The aim is to identify, among 14 films with (100) faces, a crystal with an ionisation energy of 5.99 eV within 0.20 eV, calculating the ionisation energy of one candidate after another with r2SCAN in the unnamed plane-wave code.

Values of the band gap from earlier calculations are available for all candidates and are shown below.

\begin{tabular}{lrrr}
\hline
candidate & crystal structure & film & band gap (eV) \\
\hline
LaBC(100) & I4mm & 9.9 Å & 0.70 \\
LaAgSO(100) & P4/nmm & 4.1 Å & 1.73 \\
CsRbO2(100) & Imm2 & 4.2 Å & 1.46 \\
Ag2SnSeS2(100) & Cmc2\_1 & 18.3 Å & 0.90 \\
Al2Ga3Sb4As(100) & Imm2 & 4.3 Å & 1.06 \\
KNa2AsO4(100) & I-42m & 8.6 Å & 3.87 \\
LiGeBO4(100) & I-4 & 6.8 Å & 3.13 \\
Ba2Cu2O3(100) & C2/m & 19.4 Å & 2.10 \\
Sr2ZnAsP(100) & Cmc2\_1 & 6.3 Å & 0.58 \\
ZrHf3O8(100) & Cmmm & 10.3 Å & 3.06 \\
LiLaTiO4(100) & P4/nmm & 3.8 Å & 4.01 \\
SrCu2O3(100) & Pmmn & 8.0 Å & 0.15 \\
BaSrCa2Sb2O(100) & I4mm & 4.8 Å & 0.96 \\
MgSb2O6(100) & P4\_2/mnm & 4.7 Å & 2.39 \\
\hline
\end{tabular}

Within films with (100) faces, previous results suggest that a larger band gap usually comes with a higher ionisation energy, so the band gap serves as a guide. Starting with KNa2AsO4(100), the calculation gives 6.55 eV. Since the result lies above the target, the next candidate should have a smaller band gap. The crystal LiGeBO4(100), with 3.13 eV, gives 5.91 eV. This result lies within the tolerance, and the crystal is the one sought.